## Searching among point defects in crystals that contain scandium for a chosen substitution energy

This search asks which of 11 point defects in crystals that contain scandium reaches a substitution energy of 2.9 eV, with a tolerance of 0.2 eV. The calculations use SevenNet-0 in SevenNet and treat the candidates one by one. Earlier calculations have already provided the change in volume per atom for every candidate, as shown in the table below.

```
candidate  crystal structure                                                             defect  change in volume (%)
ScGaInN3                P3m1                                         Al-doped, cell of 24 atoms                 -0.86
Sc5AlN6                 C2/m                                         Se-doped, cell of 24 atoms                  6.48
ScFe2            cubic Laves                                          Y-doped, cell of 24 atoms                  1.99
Y2Sc3N5                 Immm                                         Si-doped, cell of 30 atoms                  4.38
ScAlIn2N4               P2/m  Cd-doped, −1% biaxial strain in the (001) plane, cell of 32 atoms                  0.16
Sc3B5As8                  Pm                                          C-doped, cell of 32 atoms                 -3.05
Sc2GaInO6                 R3                                         Cd-doped, cell of 40 atoms                  3.01
Sc2GaInN4             I4/mmm                                         Co-doped, cell of 32 atoms                 -0.74
Sc3HfN4                Pm-3m                                          O-doped, cell of 32 atoms                 -0.24
ScIn3N4                P-43m                                         As-doped, cell of 32 atoms                  3.71
Sc2InN3               I4/mmm                                          O-doped, cell of 30 atoms                 -0.18
```

Earlier work on point defects in crystals that contain scandium shows a trend that helps here, since a larger change in volume per atom tends to come with a higher substitution energy. Following this trend, we can pick the next candidate more sensibly.

Our first choice is C-doped Sc3B5As8. Its substitution energy turns out to be 1.0 eV. That falls short of the target, so we move to a larger change in volume per atom and calculate Al-doped ScGaInN3 (-0.86 %). The result is -1.9 eV. The result for Al-doped ScGaInN3 has moved away from the target, against our rule of thumb, which shows that the change in volume per atom is not all that matters. We continue the search from here. To bring the value up toward the target, we pick a crystal with a larger change in volume per atom, namely As-doped ScIn3N4 with 3.71 %. It yields 1.5 eV. From a linear estimate based on the last two results, the target lies at a change in volume per atom of about 5.59 %. Among those left, Se-doped Sc5AlN6 is nearest (6.48 %) and gives 3.0 eV. With this result we have found the crystal we were after, and no further calculations are needed. In total, the search for 2.9 eV took four runs.